Finding a crystal with a wanted mean nearest-neighbour distance among crystals of two elements

Among 9 crystals of two elements, which has a mean nearest-neighbour distance of 2.01 Å? We accept a deviation of 0.04 Å. The mean nearest-neighbour distance comes from PET-OMAD-S calculations in UPET 0.3.1, one candidate at a time.

The table gives the known mean atomic mass of each candidate.

```
candidate,structure,mean atomic mass (u)
SiO2,C2,20
Hg3Sb,Fm-3m,181
TaSi2,P6_222,79
HgSe,rock salt,140
GeSn,P3m1,96
ZrCd2,I4/mmm,105
Sn3N4,P6_3,59
Ca3La,Cu3Au type,65
Ta5In3,Im-3m,156
```

For crystals of two elements, earlier results show that a higher mean atomic mass mostly goes with a larger mean nearest-neighbour distance. This guides the choice.

The first calculation, for GeSn, gives a mean nearest-neighbour distance of 2.62 Å. The value is too high. Next comes Sn3N4, whose mean atomic mass is lower, at 59 u. It gives 2.03 Å. Sn3N4 meets the target with 2.03 Å, after two runs.